# Screening crystals that contain aluminium for a target band gap

Sought is the one among 11 crystals that contain aluminium whose band gap equals 3.2 eV within 0.2 eV. Each candidate is calculated in turn with r2SCAN+D3(BJ)-ATM using the unnamed plane-wave code. The table below lists the formation energy of each candidate, taken from earlier calculations.

```json
[
  {"candidate": "Al2Ga2InP5 (Imm2)", "formation energy (eV/atom)": -0.559},
  {"candidate": "TiAl2Ag (P4/mmm)", "formation energy (eV/atom)": -0.268},
  {"candidate": "Al2O3 (R-3c)", "formation energy (eV/atom)": -3.345},
  {"candidate": "LaScAl2O6 (R32)", "formation energy (eV/atom)": -3.533},
  {"candidate": "AlGa3As2P2 (Cm)", "formation energy (eV/atom)": -0.528},
  {"candidate": "Al3As2P (Cmc2_1)", "formation energy (eV/atom)": -0.643},
  {"candidate": "NbAlO4 (P-1)", "formation energy (eV/atom)": -2.993},
  {"candidate": "TiAl2 (Cmmm)", "formation energy (eV/atom)": -0.478},
  {"candidate": "Al3AsP2 (Cmc2_1)", "formation energy (eV/atom)": -0.684},
  {"candidate": "Al7AsP6 (Cm)", "formation energy (eV/atom)": -0.712},
  {"candidate": "Al2GaIn2N5 (R3m)", "formation energy (eV/atom)": -0.732}
]
```

Earlier results for crystals that contain aluminium show that those with a higher formation energy mostly have a smaller band gap. This guides the choice of candidates.

For Al2GaIn2N5, the first candidate, the result is 1.1 eV.

With the value below the target, NbAlO4 is tried next for its lower formation energy of -2.993 eV/atom. The result is 3.2 eV.

Since the result falls within the tolerance of the target, this crystal is the answer and the search ends.